The aim is the share of Sn replaced by Si at which HfSn3O8 (Pmmm) has a lattice parameter c of 6.60 Å (tolerance 0.03 Å). Runs were done with PBEsol in VASP. The setting can only take the values 0, 33.3, 66.7 and 100 %.

I began at 0 % and got 6.79 Å. Result of the first run is too high, and it was taken at the outermost setting. The search therefore continues on the only side left, with 33.3 %, giving 6.58 Å. The target was 6.60 Å, and this result is within the tolerance, which ends the search.